Calculations with r2SCAN in the unnamed plane-wave code determine the biaxial strain in the (0001) plane at which Ge3N4 (P6_3/m) has a band gap of 2.65 eV, to within 0.02 eV. Before these calculations, all structures had been relaxed with PBEsol. The available settings are limited to -0.5, 0, +0.5 and +1 %.

Starting at 0 %, the calculation gives 2.60 eV.
Below target, direction not yet known. A second run at +0.5 % yields 2.49 eV.
The value moved away from the target, so the next run is on the other side, at -0.5 %. It gives 2.71 eV.
The search stops with no accepted setting. The results for -0.5 % and 0 %, which are neighbouring settings, enclose the target of 2.65 eV, but both miss the tolerance. 0 % gives the nearest value, 2.60 eV. A linear estimate places the target near -0.23 %.

The table gives every run in chronological order.

| strain (%) | band gap (eV) |
|---|---|
| 0 | 2.60 |
| 0.5 | 2.49 |
| -0.5 | 2.71 |